**Searching among crystals of space group Immm for a target volume per atom**

This section identifies a crystal among 12 crystals of space group Immm whose volume per atom equals 19.5 Å³ within 0.6 Å³. Each candidate is calculated in turn with PBE in VASP.

The table below lists the mean atomic mass, which we know in advance for all candidates.

```
candidate	mean atomic mass (u)
Sm6V2Ga	119.31
Sc6GaN7	31.25
TbAl6Fe6	50.45
Er3Mn4Si4	75.81
La3Si2N3O4	48.24
Ta2NbV2C5	61.67
Ba2Mn2BiSb3	119.85
Sm2TmAl9Co2	59.31
MgMn3F8	28.43
Y3Ni4Ge2Sn2	80.38
Cu3BrCl2	56.91
Pr4Er5Cr10Ge10	91.25
```

The choice follows a trend from earlier results: among crystals of space group Immm, a higher mean atomic mass mostly comes with a larger volume per atom.

For Y3Ni4Ge2Sn2, the first candidate, the calculation gives 18.4 Å³. The value falls short of the target. We therefore choose Sm6V2Ga, whose mean atomic mass is higher at 119.31 u, and obtain 27.4 Å³. A straight line through the last two results puts the target at a mean atomic mass of about 85.14 u. Of the remaining candidates, Pr4Er5Cr10Ge10 comes closest (91.25 u) and gives 19.6 Å³. This crystal is therefore the one we look for, and the search ends.